The search looks among 15 crystals of three elements for one with a volume per atom of 38.737 Å³, within 0.600 Å³. Each candidate is calculated in turn with PET-MAD-S 1.6 in UPET.

The table lists the candidates with their known mean atomic mass.

```
candidate	structure	mean atomic mass (u)
HgSnBi2	R3m	184.3
Na2ZnGe	Cmcm	46.0
Zr5HfN6	P-6m2	59.9
ZrHfO4	Cmmm	55.6
Hf2Al3Cu	Cm	83.6
TiAl2Ag	P4/mmm	52.4
WTeO6	Cmmm	50.9
HC2N3	Cmc2_1	11.2
Sc2GeSe	R-3m	60.4
Zr2CN	Pnma	52.1
Ga3PN2	P3m1	44.7
ScZrN2	R-3m	41.0
HfTaSi2	Pmmm	103.9
ScB3N4	P3m1	16.7
ZnCuAu	Imma	108.6
```

The search was guided by earlier results for crystals of three elements. In these, the volume per atom is mostly larger where the mean atomic mass is higher.

The first candidate is ScB3N4. Its volume per atom is 7.759 Å³. The result is below the target. So the next candidate has a higher mean atomic mass: HgSnBi2, at 184.3 u. It gives 38.543 Å³. This crystal is therefore the one sought.